## Finding the biaxial strain in the (010) plane at which WMoP2I2 (Pmc2_1) reached a chosen density

For WMoP2I2 (Pmc2_1), we looked for the biaxial strain in the (010) plane at which the density was 7.96 g/cm³, give or take 0.03 g/cm³. We ran rev-vdW-DF2 in VASP 6.6.1 at one setting after another. We could only run calculations at -4.5, -3, -1.5 and 0 %, so we limited the search to these settings.

Our first run was at −3 %. It gave 7.80 g/cm³. At this point the value was too low. We knew that stretching a crystal usually lowers its density, so we chose −4.5 % as the next setting, on the side that this pointed to. It gave 7.98 g/cm³. That result fell within the tolerance of the target, and we ended the search after two runs. Interpolating between the runs, we estimated that exactly 7.96 g/cm³ would be reached at about −4.33 %.